Which biaxial strain in the (0001) plane brings the strain normal to the plane of Sr2CaO3 (P-3m1) to -1.4 %, within 0.1 %, can be answered with PBE calculations in VASP, and that is what was done here. Keep in mind that the available settings are limited to -2.4, -1.2, +1.2 and +2.4 %.

A first calculation at -1.2 % comes out at 0.7 %. Because a crystal that is stretched in a plane usually gets thinner across it, a result that is too high points toward +1.2 %. Running that setting gives -0.7 %.

A linear estimate from the last two results points to roughly +2.4 %. Running at +2.4 %, the nearest setting to that, gives -1.4 %. This is close enough to the target of -1.4 %, and the search ends after three runs.